### Finding a chosen minimum direct gap among crystals of space group Cmcm

Target: a minimum direct gap of 4.819 eV, within 0.200 eV, for one of 15 crystals of space group Cmcm. Calculations are done one at a time with PBE in CP2K. Relaxation of the structures was done separately, with r2SCAN, before the runs listed here.

Candidates with their known mean atomic mass:

| candidate | mean atomic mass (u) |
|---|---|
| K2WOF4 | 44.3 |
| Al2SiO5 | 20.3 |
| TlI | 165.6 |
| K2SeOF4 | 31.1 |
| MgTi2O5 | 25.0 |
| CaHf2O5 | 59.6 |
| CaSn2O5 | 44.7 |
| BaWO4 | 64.2 |
| InI | 120.9 |
| WO3 | 58.0 |
| CsCu2I3 | 106.8 |
| K2TeOF4 | 37.2 |
| ZrAl2O5 | 28.1 |
| KI | 83.0 |
| BaSrZr2O6 | 50.3 |

Guide for the choice: in earlier results for crystals of space group Cmcm, a higher mean atomic mass mostly comes with a smaller minimum direct gap.

The first calculation, for BaSrZr2O6, gives 3.498 eV.

The result is below target. Next comes Al2SiO5, whose mean atomic mass is lower at 20.3 u, and it gives 5.792 eV.

On a linear estimate, the required mean atomic mass is about 33.0 u. The nearest remaining crystal, K2SeOF4 with 31.1 u, gives 5.221 eV.

The last two results, joined by a straight line, point to a mean atomic mass of about 38.7 u. Taking K2TeOF4, at 37.2 u, gives 4.834 eV.

It meets the target of 4.819 eV. This is the crystal sought.